At which strain along [100] under uniaxial stress would the band gap of SiGe2SnO8 (Cmmm) come to 1.792 eV, within 0.005 eV? We answered this with PBEsol runs in VASP 6.6.1. Runs were possible only at -1.5, -1, -0.5 and 0 %.

A first run at -1 % gave 1.822 eV. The result exceeded the target. To find the direction, a second run followed at -0.5 %, which gave 1.790 eV. The value was within the tolerance, which ended the search.